At what biaxial strain in the (111) plane does the electronic permittivity of BN (zinc blende) come to 4.635, within 0.007? I answered this with PBE calculations in VASP 6.6.1. Only a fixed set of settings was available for the calculations, namely -1.5, 0, +1.5 and +3 %, so the answer has to be one of these.

At 0 %, the first calculation gives 4.614. The value is below the target, but with only one result the direction is unclear, so I tried −1.5 % next, which gives 4.590.

A straight line through the last two runs reaches the target at about +1.3 %. The nearest available setting is +1.5 %, which gives 4.647. The search found no setting within the tolerance. The results for 0 % and +1.5 %, which are neighbours, lie on either side of the target of 4.635. Of these, +1.5 % is closer, with 4.647. By linear interpolation, the target would be reached at about +1.0 %.

All the calculations mentioned so far are collected in the table below, in chronological order.

```
strain (%)  electronic relative permittivity
0                                      4.614
−1.5                                   4.590
1.5                                    4.647
```